Among 15 point defects in crystals that contain molybdenum, we look for a change in volume per atom of 3.299 % within 0.300 %, calculating one candidate after another with r2SCAN+D3(BJ) in GPAW 26.7.0.

For each candidate, the distance to the site's neighbours is known from earlier calculations and is shown below.

```json
[
  {"candidate": "W3MoSeS7", "crystal structure": "P3m1", "defect": "14.3% Sb", "mean distance to neighbours (Å)": 2.874},
  {"candidate": "TaMoSe2S2", "crystal structure": "P-6m2", "defect": "Cl-doped, cell of 24 atoms", "mean distance to neighbours (Å)": 2.580},
  {"candidate": "MoSeS", "crystal structure": "P-3m1", "defect": "As-doped, cell of 36 atoms", "mean distance to neighbours (Å)": 2.513},
  {"candidate": "MoSe2", "crystal structure": "P6_3/mmc", "defect": "12.5% In", "mean distance to neighbours (Å)": 2.666},
  {"candidate": "WMoS4", "crystal structure": "P-6m2", "defect": "Ta-doped, cell of 24 atoms", "mean distance to neighbours (Å)": 2.432},
  {"candidate": "Mo4Te2Se3S3", "crystal structure": "P3m1", "defect": "25% Sb", "mean distance to neighbours (Å)": 2.616},
  {"candidate": "NbMoSe4", "crystal structure": "P-6m2", "defect": "6.25% Bi", "mean distance to neighbours (Å)": 2.868},
  {"candidate": "WMo3Se4S4", "crystal structure": "R3m", "defect": "Sb-doped, cell of 24 atoms", "mean distance to neighbours (Å)": 2.734},
  {"candidate": "Mo4SeS7", "crystal structure": "P3m1", "defect": "14.3% As", "mean distance to neighbours (Å)": 2.618},
  {"candidate": "VWMo2S8", "crystal structure": "Pmm2", "defect": "12.5% As", "mean distance to neighbours (Å)": 2.572},
  {"candidate": "NbW2MoSe8", "crystal structure": "Pmm2", "defect": "Cl-doped, cell of 24 atoms", "mean distance to neighbours (Å)": 2.488},
  {"candidate": "WMoTe2Se2", "crystal structure": "P3m1", "defect": "V-doped, cell of 24 atoms", "mean distance to neighbours (Å)": 2.581},
  {"candidate": "MoTeS", "crystal structure": "Cm", "defect": "25% Bi", "mean distance to neighbours (Å)": 2.958},
  {"candidate": "WMoTeSe3", "crystal structure": "P-3m1", "defect": "25% In", "mean distance to neighbours (Å)": 2.861},
  {"candidate": "Mo2TeS3", "crystal structure": "P3m1", "defect": "Nb-doped, cell of 24 atoms", "mean distance to neighbours (Å)": 2.456}
]
```

For point defects in crystals that contain molybdenum, earlier results link a larger distance to the site's neighbours to a larger change in volume per atom in most cases. Candidates are picked with this in mind.

The first result, for V-doped WMoTe2Se2, is -0.486 %.

Since the value is below the target, we turn to WMoTeSe3 with 25% In, with a larger distance to the site's neighbours of 2.861 Å. It returns 2.381 %.

Linear estimate from the last two results: a distance to the site's neighbours of about 2.951 Å. The nearest remaining candidate, MoTeS with 25% Bi at 2.958 Å, gives 7.583 %.

The straight line through the last two results reaches the target at a distance to the site's neighbours of about 2.878 Å. Next is W3MoSeS7 with 14.3% Sb, whose distance to the site's neighbours of 2.874 Å is nearest, and the result is 3.279 %.

The result is close enough to 3.299 %, and this crystal completes the search.